## Adjustment of pressure to obtain a given mean nearest-neighbour distance in Mg (hcp)

For Mg (hcp), the pressure is sought at which the mean nearest-neighbour distance equals 3.13 Å, with a tolerance of 0.01 Å. The values are obtained from calculations with PET-OMAD-S in UPET 0.3.1. For this purpose, computations are limited to the values 0, 0.5, 1 and 2 GPa.

An initial calculation at 0 GPa yields 3.16 Å.

It is known that pressure usually brings the atoms closer together. As the value at this stage is too high, the search proceeds to 0.5 GPa, which gives 3.15 Å.

The last step went in the right direction but not far enough. The next run is therefore made at 1 GPa, further along, and gives 3.13 Å.

This agrees with the target within the tolerance, so no further calculation is required.

The complete set of runs is given in the table below, in chronological order.

```
pressure (GPa)  mean nearest-neighbour distance (Å)
0                                              3.16
0.5                                            3.15
1                                              3.13
```